Using r2SCAN in VASP 6.6.1, we searched for the pressure at which P3N5 (Imm2) has a lattice parameter c of 4.20 Å, within 0.01 Å. Only 0, 4, 8 and 16 GPa are available as settings for the runs.

The first run, at 0 GPa, gives 4.42 Å.

The current result is too high. Because pressure usually shortens the lattice parameters, the search moved to 4 GPa, which gave 4.35 Å.

A straight line through the last two runs points to about 12.6 GPa. The run at 16 GPa, the nearest setting, gives 4.20 Å.

With 4.20 Å at 16 GPa, the target is met after three runs.

All runs described above are collected in the following table, in order.

| pressure (GPa) | c (Å) |
|---|---|
| 0 | 4.42 |
| 4 | 4.35 |
| 16 | 4.20 |